The task is to find which of 11 silver-doped crystals that contain oxygen comes to a change in volume per atom of 1.224 %, allowing 0.200 %. The candidates are calculated with MACE-MPA-0 in MACE 0.3.16, one at a time.

The table below lists the distance to the site's neighbours of each candidate, taken from earlier calculations.

```json
[
  {"candidate": "YZnGaO4", "crystal structure": "R3m", "defect": "Ag-doped, cell of 28 atoms", "mean distance to neighbours (Å)": 2.272},
  {"candidate": "MgCd3O4", "crystal structure": "Amm2", "defect": "Ag-doped, cell of 32 atoms", "mean distance to neighbours (Å)": 2.364},
  {"candidate": "CaCdC2O6", "crystal structure": "R-3", "defect": "Ag-doped, cell of 40 atoms", "mean distance to neighbours (Å)": 2.407},
  {"candidate": "SrTiO3", "crystal structure": "cubic perovskite", "defect": "Ag-doped, cell of 40 atoms", "mean distance to neighbours (Å)": 2.841},
  {"candidate": "SrCu2O2", "crystal structure": "I4_1/amd", "defect": "Ag-doped, cell of 30 atoms", "mean distance to neighbours (Å)": 2.830},
  {"candidate": "MgSiO3", "crystal structure": "C2/m", "defect": "Ag-doped, cell of 30 atoms", "mean distance to neighbours (Å)": 2.407},
  {"candidate": "MgNi4O8", "crystal structure": "R-3m", "defect": "Ag-doped, cell of 26 atoms", "mean distance to neighbours (Å)": 2.110},
  {"candidate": "GeSnO4", "crystal structure": "P-42_1m", "defect": "Ag-doped, cell of 24 atoms", "mean distance to neighbours (Å)": 2.106},
  {"candidate": "Mg2Zn5O7", "crystal structure": "R3m", "defect": "Ag-doped, cell of 42 atoms", "mean distance to neighbours (Å)": 2.265},
  {"candidate": "Ba2TaBiO6", "crystal structure": "R-3", "defect": "Ag-doped, cell of 30 atoms", "mean distance to neighbours (Å)": 2.921},
  {"candidate": "LiSiNO", "crystal structure": "Pca2_1", "defect": "Ag-doped, cell of 32 atoms", "mean distance to neighbours (Å)": 2.296}
]
```

Earlier results for silver-doped crystals that contain oxygen show that those with a larger distance to the site's neighbours mostly have a lower value of the change in volume per atom. This was used to guide the choice of candidates.

The search starts with Ag-doped LiSiNO, which gives 4.026 %.

The result lies above the target, so Ag-doped SrTiO3 is tried next, as its distance to the site's neighbours is larger (2.841 Å). It gives -0.330 %.

The result lies below the target, so Ag-doped CaCdC2O6 is tried next, as its distance to the site's neighbours is smaller (2.407 Å). It gives 0.062 %.

The value is too low. The next choice is therefore Ag-doped MgCd3O4, which has a smaller distance to the site's neighbours of 2.364 Å, and its result is 1.084 %.

With this value inside the tolerance, this crystal is the one that was looked for.